Which strain along [010] under uniaxial stress brings the transverse strain of Sr2NbRuO6 (C2/m) to −0.307 % within 0.060 %? SevenNet-0 runs in SevenNet decide it. Only -2, -1, +1 and +2 % are available as settings.

Run 1, at −1 %, gives 0.306 %.

The result so far is too high, and a crystal that is stretched in one direction usually shrinks across it. +1 % is therefore next and gives −0.311 %.

This lies within tolerance. No further runs are needed.

For exactly −0.307 %, interpolation between runs gives about +0.99 %.